Choosing the strain along [001] under uniaxial stress for a target band gap in ZrHfTi2O8 (Pmm2)

This section looks for the strain along [001] under uniaxial stress that brings the band gap of ZrHfTi2O8 (Pmm2) to 2.133 eV within 0.007 eV. Each run is a PBEsol calculation in SIESTA. The settings we are able to run are 0, +1.2, +2.4 and +3.6 %, and no others.

The first run, at +3.6 %, gives 2.178 eV. The first run used the setting at one end of the range, and its result was already too high. That leaves only the settings on one side, so the next run uses +1.2 %, which gives 2.080 eV. Fitting a straight line to the last two points gives about +2.5 %. The closest setting we can use is +2.4 %, with a result of 2.130 eV. That falls within the tolerance, so the search is finished.